## Finding the biaxial strain in the (001) plane at which GaAlN2 (P-4m2) reaches a target band gap

Question: at which biaxial strain in the (001) plane does the band gap of GaAlN2 (P-4m2) reach 4.225 eV, within 0.009 eV? Calculations with G0W0@PBE in VASP 6.6.1 answer it. These calculations use structures relaxed earlier with PBEsol. Runs are possible only at 0, +0.8, +1.6 and +2.4 %.

A run at 0 % opens the search with 4.306 eV.

The opening run takes an extreme setting. Its value comes out too high, so only the settings on one side stay in play. Next is +1.6 %, which gives 4.225 eV.

That is within the tolerance. The search ends after two runs.